# Finding a target band gap among crystals that contain sulfur

The task: among 12 crystals that contain sulfur, find a crystal with a band gap of 5.24 eV, within 0.07 eV. VASP with M06-2X calculates one candidate after another. The crystal structures come from an earlier relaxation with r2SCAN.

For every candidate, we already know the mean atomic mass, listed here:

```
candidate     structure  mean atomic mass (u)
Hg3Se2S            P3m1                   132
Mg2ZnHgS4         I-42m                    55
Mg2ZnHgTeS3          Cm                    67
Mg2ZnHgTe2S2       Fmm2                    79
In2CuAuS4           I-4                    77
Zn2SO            Pmc2_1                    45
Al2CuAuS4           I-4                    55
ZnS            wurtzite                    49
Mg2ZnHgTe3S          Cm                    91
Cd3Se2S            P3m1                    88
Zn3Se2S            P3m1                    64
Ga2CuAuS4           I-4                    66
```

Earlier results for crystals that contain sulfur show that those with a higher mean atomic mass mostly have a smaller band gap, and this guides the choice of the next candidate.

The first candidate, Cd3Se2S, gives 4.00 eV. This is too low, so the next candidate has a lower mean atomic mass: Mg2ZnHgS4, with 55 u. It gives 5.18 eV. So the search ends here, with the crystal it looks for.